The task is to find the shear strain between [001] and [110] at which GaAl3N4 (P-43m) has a minimum direct gap of 5.11 eV, to within 0.01 eV. The minimum direct gap is calculated with PBEsol0 in PySCF 2.15.1. The structures used here come from an earlier relaxation with PBEsol. Keep in mind that the crystal can be computed at 0, +1.8, +3.6 and +5.4 % only.

The first run, at 0 %, gives 5.30 eV. Next comes +1.8 %, which gives 5.22 eV. It is chosen because the first run, made at the extreme setting, gave a value that was too high, so only settings on the opposite side are left to try.

The linear estimate from the last two runs is about +4.3 %. The closest setting we can use is +3.6 %, and there the result is 5.12 eV. That result is close enough to 5.11 eV, and the search stops after three runs.

Here are all the runs in the sequence in which they were done.

| strain (%) | minimum direct gap (eV) |
|---|---|
| 0 | 5.30 |
| 1.8 | 5.22 |
| 3.6 | 5.12 |